Our question concerns TiSeS (P3m1): for which share of Se replaced by Te is its mean nearest-neighbour distance equal to 2.4467 Å, within a tolerance of 0.0040 Å? We answer it by calculation, using the unnamed code with PBE+D3(BJ). In the present case, a calculation can be run at 0, 25, 50, 75 and 100 % only.

The first run, at 100 %, gives 2.5213 Å. Since the first run sat at the edge of the available settings and its value was too high, the remaining settings all lie on one side. Of these, 50 % is tried next and gives 2.4813 Å. A linear estimate from the last two runs places the target near 7 %. The closest setting we can use is 0 %, and there the result is 2.4494 Å. The result meets the target of 2.4467 Å within the tolerance, and no further runs are needed.